Can one of 11 crystals of space group P4/mmm that contain oxygen reach a mean nearest-neighbour distance of 2.2579 Å? A match within 0.0080 Å counts. We test candidates one after another with SevenNet-0, run in SevenNet. For each candidate, the table shows its known mean atomic mass.

| candidate | mean atomic mass (u) |
|---|---|
| Sr2NbAlO6 | 39 |
| ZnCdO2 | 52 |
| Ba3Ti2TaO9 | 56 |
| Ca2NbSnO6 | 39 |
| Ba2SrHf3O9 | 69 |
| Ca2VMnO6 | 28 |
| NbSn2SbO6 | 55 |
| ZnIn2SiO6 | 42 |
| Ba2RuPbO6 | 68 |
| Ba2ScTaO6 | 60 |
| TiSnSO2 | 46 |

Earlier results for crystals of space group P4/mmm that contain oxygen show a pattern. Those with a higher mean atomic mass mostly have a larger mean nearest-neighbour distance. This guides the choice of the next candidate.

Sr2NbAlO6 comes first. It gives 2.1048 Å. That falls short. Next is Ba2ScTaO6, whose mean atomic mass is higher at 60 u. The calculation yields 2.1916 Å. The result is below the target. We turn to a crystal with a higher mean atomic mass: Ba2SrHf3O9, at 69 u. Its result is 2.2556 Å. The answer is Ba2SrHf3O9. Its result, 2.2556 Å, meets the target after three runs.